Goal: find, among 13 crystals that contain aluminium, one with a minimum direct gap of 5.31 eV (±0.20 eV). Each candidate is calculated in turn with r2SCAN0 in VASP 6.6.1. Geometries come from an earlier relaxation with r2SCAN.

The table gives the mean atomic mass, known beforehand for all candidates.

| candidate | mean atomic mass (u) |
|---|---|
| Al2In4SbP5 (Cm) | 66 |
| Al3InAs4 (P-43m) | 62 |
| Al2PN (R3m) | 25 |
| AlGa2Sb3 (P3m1) | 89 |
| InAlN2 (I-42d) | 42 |
| Al3AsPN (Imm2) | 33 |
| VAlO4 (Cmcm) | 24 |
| Al3GaO6 (R-3) | 25 |
| SrAl2P2 (P6_3/mmc) | 41 |
| ScAlBN3 (P3m1) | 21 |
| Mg3Al2N4 (C2/c) | 20 |
| Al2InSb3 (Cm) | 89 |
| AlN (WC type) | 20 |

The choice uses a trend from earlier results for crystals that contain aluminium: where the mean atomic mass is higher, the minimum direct gap is mostly smaller. First up: Al2PN, giving 1.22 eV. Fell short. Next, Mg3Al2N4, whose mean atomic mass is lower at 20 u, gives 5.27 eV. It matches 5.31 eV, which ends the search after two runs.